## Crystals that contain phosphorus selected by their maximum zone-centre phonon frequency without LO shift

The aim is to find, among 12 crystals that contain phosphorus, a crystal with a maximum zone-centre phonon frequency without LO shift of 339 cm⁻¹, allowing 4 cm⁻¹. Calculations with PET-OMAD-S+D3(BJ) in UPET 0.3.1 are done for one candidate after another. As a starting point, the following table gives the bulk modulus of each candidate, taken from earlier calculations.

\begin{tabular}{lrr}
\hline
candidate & structure & bulk modulus (GPa) \\
\hline
Ga5As2P3 & Imm2 & 78.13 \\
Ga5As4P & R3m & 73.13 \\
AlGaPN & P3m1 & 120.15 \\
Al6GaAs6P & Imm2 & 73.97 \\
In5As2P3 & Imm2 & 64.91 \\
AlGaInP3 & P3m1 & 78.91 \\
Al2AsP & P-4m2 & 79.62 \\
Ga3SbAsP & Imm2 & 67.84 \\
Al5As2P3 & Imm2 & 81.10 \\
Ga3In2P5 & R3m & 76.76 \\
Al2AsP & P3m1 & 82.93 \\
Al3AsP2 & Imm2 & 81.70 \\
\hline
\end{tabular}

Earlier results for crystals that contain phosphorus show that those with a higher bulk modulus mostly have a higher maximum zone-centre phonon frequency without LO shift. This trend guides the choice among the candidates.

Starting with Al2AsP (P3m1), we obtain a maximum zone-centre phonon frequency without LO shift of 425 cm⁻¹. Since the value is too high, we move to a crystal with a lower bulk modulus, namely In5As2P3 at 64.91 GPa. Its result is 342 cm⁻¹. This crystal is therefore the one being looked for, and the search stops.